Calculations with MACE-MPA-0+D3(BJ), carried out in MACE for one candidate after another, are used to find which of 10 crystals of space group C2 that contain oxygen has a transverse speed of sound of 1.5 km/s within 0.1 km/s. Earlier calculations give the mean nearest-neighbour distance of each candidate, as listed in the following table.

| candidate | mean nearest-neighbour distance (Å) |
|---|---|
| Cs2BiSbO4 | 2.29 |
| SiGeSn2O8 | 1.75 |
| Pb2CO6 | 1.75 |
| LaLuTa2O8 | 1.98 |
| Ti2CO6 | 1.58 |
| MgZn3Hg2O6 | 2.03 |
| LaScSi2O7 | 1.74 |
| Mg2Zn3HgO6 | 2.00 |
| GeC2O6 | 1.43 |
| K2BiSbO4 | 2.22 |

Previous results for crystals of space group C2 that contain oxygen indicate that a larger mean nearest-neighbour distance mostly comes with a lower transverse speed of sound. Candidates are chosen with this in mind.

1. The search starts with MgZn3Hg2O6. Its transverse speed of sound is 1.9 km/s.
2. Above the target as it is, this result calls for a crystal with a larger mean nearest-neighbour distance. The choice falls on K2BiSbO4, with 2.22 Å, which gives 1.9 km/s.
3. Being too high, the value points to a larger mean nearest-neighbour distance. Accordingly, Cs2BiSbO4 (2.29 Å) is calculated next, giving 1.5 km/s.

The crystal sought is therefore this one, found within the tolerance of the target after three runs.